Finding a suitable longitudinal speed of sound among crystals that contain zinc

Which of 13 crystals that contain zinc has a longitudinal speed of sound of 4.139 km/s, to within 0.040 km/s? We calculate the longitudinal speed of sound for one candidate at a time, using PET-OMat-S+D3(BJ) in UPET.

The following table gives the mean atomic mass of each candidate. These values are already known.

| candidate | structure | mean atomic mass (u) |
|---|---|---|
| MgZn4Se4S | R3m | 63 |
| Zn2TeSe | I-42d | 84 |
| ZnTe | wurtzite | 96 |
| Zn2CdTe2Se | I-4m2 | 96 |
| CsZnP | P-6m2 | 76 |
| MgZn2Cd3S6 | P3m1 | 57 |
| Mg5Zn3Te2Se6 | P1 | 65 |
| MgZn2Cd2Te5 | R3m | 102 |
| Zn2BeS3 | P3m1 | 39 |
| ZnAlInSe4 | I-4 | 75 |
| Zn4TeSe2S | P-42m | 72 |
| ZnSe | wurtzite | 72 |
| Zn4TeSe3 | P-43m | 78 |

We can use earlier results for crystals that contain zinc here: those with a higher mean atomic mass mostly have a lower longitudinal speed of sound, so this guides the choice.

We start with MgZn2Cd3S6, whose longitudinal speed of sound comes out as 4.633 km/s.

The result is above the target, so the next candidate should have a higher mean atomic mass. We choose Zn4TeSe2S, with 72 u, and get 4.310 km/s.

If we draw a straight line through the last two results, the target falls at a mean atomic mass of roughly 80 u. The closest remaining candidate is Zn4TeSe3 (78 u), which gives 4.141 km/s.

This is close enough, so this crystal is our answer after three runs.